**Searching films that contain fluorine for a wanted electron affinity**

Question: which of the 13 films that contain fluorine reaches an electron affinity of 3.70 eV, within 0.20 eV? It is answered by calculating one candidate at a time with PBE in VASP.

For each candidate, earlier calculations provide the mean nearest-neighbour distance:

```
candidate        crystal structure                              film  mean nearest-neighbour distance (Å)
LiAgF2(100)                 Pmn2_1                             9.4 Å                                 1.96
Na3Ag2F5(010)                 Immm                             9.7 Å                                 2.38
Na2LiF3(10-10)               P-3m1                             8.2 Å                                 2.04
RbAsF6(11-20)                  R-3                             3.9 Å                                 1.92
CsRbF2(11-20)                 R-3m                             6.3 Å                                 2.86
CsLaNF(11-20)                  R3m                             7.7 Å                                 2.46
LaOF(110)             half-Heusler                             4.1 Å                                 2.29
LuF3(10-10)                  P-3m1                            13.4 Å                                 2.16
Si3F(111)                        –  10 Å, H-capped, F at the surface                                 2.00
BaSrCl2F2(110)                Imma                             8.6 Å                                 2.66
SrCa2Br2F4(110)                  –           10 Å, Br at the surface                                 2.52
Ca2BrF3(111)                     –           13 Å, Br at the surface                                 2.47
CsBiF6(11-20)                  R-3                             4.1 Å                                 2.16
```

Since earlier results for films that contain fluorine mostly pair a larger mean nearest-neighbour distance with a smaller electron affinity, this trend directs the search.

First comes LaOF(110). Its electron affinity is 1.33 eV. To bring the value up, RbAsF6(11-20) is taken next, since its mean nearest-neighbour distance is smaller (1.92 Å). The result is 3.81 eV. Match found. The search is complete after two runs.